The minimum direct gap of BeS (wurtzite) as a function of the pressure

The question here is which pressure brings the minimum direct gap of BeS (wurtzite) to 6.693 eV within 0.020 eV, and we address it with GLLB-SC in GPAW. Before these calculations, the structures had been relaxed with PBE. Because the runs could be performed only at 0, 5, 10 and 20 GPa, the search for the wanted value is restricted to these settings.

We begin at 0 GPa, which yields 7.094 eV. With the first run at a limit of the range and its value too high, the search could move in one direction only. It turned next to 5 GPa, and the result was 6.986 eV.

The straight line through the two latest points crosses the target at about 18.6 GPa, and the nearest available setting, 20 GPa, yields 6.697 eV. The value is therefore acceptable, and the search concludes after three runs in total.